How the strain along [0001] under uniaxial stress sets the minimum direct gap of MgZnO2 (P3m1)

At which strain along [0001] under uniaxial stress does the minimum direct gap of MgZnO2 (P3m1) reach 1.61 eV, within 0.01 eV? We answer this with WC calculations in Elk. Before these calculations, all structures were relaxed with PBE. Runs can be carried out at 0, +1.2, +2.4 and +3.6 % but not in between or beyond these settings.

The first run, at 0 %, gives 1.64 eV. With the first run already at an end of the range and its value too high, there was just one direction left to go. Moving that way to +1.2 % gave 1.61 eV. That is within the tolerance, so the search stops here.